Setting biaxial strain in the (10-10) plane to obtain a target maximum zone-centre phonon frequency without LO shift for SiGe (P-6m2)

For SiGe (P-6m2), the biaxial strain in the (10-10) plane was sought at which the maximum zone-centre phonon frequency without LO shift equalled 457.45 cm⁻¹ to within 0.60 cm⁻¹. The runs used PBE in GPAW. Calculations could be carried out only at 0, +0.8, +1.6 and +2.4 %.

At +1.6 %, the first run gave 460.93 cm⁻¹. Being too high, the first result alone did not indicate which way to move. A second run at +2.4 % gave 457.34 cm⁻¹. With the result within the tolerance around the target of 457.45 cm⁻¹, the search was complete after two runs.